Searching crystals of space group P-31c for a target volume per atom

The question is which of 11 crystals of space group P-31c has a volume per atom of 11.126 Å³, within 0.500 Å³. The volume per atom is calculated with MACE-MPA-0 in MACE, one candidate at a time. Known values of mean atomic mass for the candidates are as follows.

| candidate | mean atomic mass (u) |
|---|---|
| Li2MnF6 | 20.31 |
| Sn6O | 104.04 |
| CaLiInF6 | 30.65 |
| Nb6CN2 | 66.38 |
| LiGaNiCl6 | 38.67 |
| CaLiAlF6 | 20.89 |
| Pb6O | 179.89 |
| CaLiVF6 | 23.55 |
| LaCrTeO6 | 46.06 |
| LiGaPtCl6 | 53.83 |
| LiGaPdCl6 | 43.98 |

Earlier results show a trend among crystals of space group P-31c: the mean atomic mass and the volume per atom mostly rise together, so a higher mean atomic mass points to a larger volume per atom. The candidates are chosen accordingly.

For Nb6CN2, the first candidate, the result is 13.925 Å³.

The value is too high, which points to a lower mean atomic mass. The next candidate, LiGaPdCl6 at 43.98 u, gives 21.146 Å³.

The step to LiGaPdCl6 led away from the target, against the rule of thumb, so the mean atomic mass cannot be the whole story. The search carries on. Since the result exceeds the target, the next choice is Li2MnF6, whose mean atomic mass of 20.31 u is lower. It yields 11.085 Å³.

This crystal is the one sought, which ends the search after three runs.